Effect of pressure on the lattice parameter a of YSc4Al2N7 (R3m)

We want the pressure at which YSc4Al2N7 (R3m) has a lattice parameter a of 3.055 Å, to within 0.004 Å. The runs below use PET-OMAD-S in UPET. Keep in mind that the calculations are available at 0, 4, 8, 12 and 16 GPa and at no other settings.

We start at 0 GPa. This gives 3.128 Å.

The current value is too high, and pressure usually shortens the lattice parameters. This points to 4 GPa as the next setting. The run gives 3.108 Å.

A straight line through the last two runs reaches the target at about 14.6 GPa. The nearest available setting is 16 GPa, which gives 3.057 Å.

This is acceptably close to the target of 3.055 Å, so the search is complete.